### SrZr2PbO6 (Pmm2): strain along [010] under uniaxial stress needed for a given volume per atom

Goal: find the strain along [010] under uniaxial stress at which the volume per atom of SrZr2PbO6 (Pmm2) reaches 15.177 Å³, within 0.005 Å³. Calculated with SevenNet-l3i5 in SevenNet 0.13.0. We can compute at 0, +0.5, +1 and +1.5 % and at no other settings.

At 0 % the value is 15.085 Å³. +0.5 % is next, because stretching a crystal usually gives it more volume and the value so far is too low. It gives 15.112 Å³. A line through the last two points hits the target near +1.70 %. Closest option is +1.5 %. Got 15.176 Å³. The result is within the tolerance. The search is finished after three runs.